We look for the biaxial strain in the (0001) plane that brings the band gap of La2O3 (P6/mmm) to 1.989 eV, with a tolerance of 0.010 eV. Each run uses r2SCAN in VASP 6.6.1. You can run the calculation only at -2, -1, 0, +1 and +2 %.

At −1 %, the first calculation yields 1.873 eV. The value is below the target. A single run gives no direction, so you try 0 % next and get 1.932 eV. A linear estimate from the last two runs points to about +1.0 %. You take the closest setting, +1 %, and get 1.988 eV. The value is within the tolerance, and the search ends after three runs.